We ask at which biaxial strain in the (0001) plane the minimum direct gap of Sb2S3 (R-3m) reaches 0.25 eV, within 0.01 eV. We answer this with PBE+D3(BJ) calculations in VASP. Calculations are available only at -2.4, -1.2, 0 and +1.2 %.

At 0 %, the first calculation yields 0.21 eV. This value is too low. One run does not show the direction, so we try -2.4 %. It gives 0.29 eV. A linear estimate places the target near -1.2 %. The closest available setting is -1.2 %. The run gives 0.25 eV. The search is complete after three runs, as this result lies within the tolerance.

A complete list of runs, in order of execution, follows.

```
strain (%),minimum direct gap (eV)
0,0.21
-2.4,0.29
-1.2,0.25
```